The task was to determine at which pressure KPb2PCl2 (P-6m2) has a lattice parameter a of 3.88 Å to within 0.01 Å. I answered it with PBE+D3(BJ) runs in SIESTA. Calculations can be carried out at 0, 2, 4, 6 and 8 GPa and at no other setting.

Starting point: 0 GPa, result 4.14 Å. The value so far is too high. Since pressure usually shortens the lattice parameters, I moved to 2 GPa, which gave 4.06 Å. The linear estimate from the two latest runs is 6.5 GPa. Taking the nearest setting, 6 GPa, I obtained 3.93 Å. A straight line through the last two runs reaches the target at about 7.5 GPa. The nearest available setting is 8 GPa, which gave 3.88 Å. The result lies within the tolerance of the target, so no further runs are needed.